This search looks for the strain along [001] under uniaxial stress that brings the volume per atom of ZnCu2SnSe3S (P1) to 21.769 Å³ (tolerance 0.006 Å³). Calculations use PET-MAD-S 1.6+D3(BJ) in UPET. The available settings are limited to -1.5, -1, -0.5 and 0 %, and the answer must be sought among these.

First run at -0.5 %: 21.851 Å³. -1.5 % is the next setting to try, since the current value is too high and stretching a crystal usually gives it more volume. It comes out at 21.770 Å³. That is within the tolerance, so the search stops here after two runs.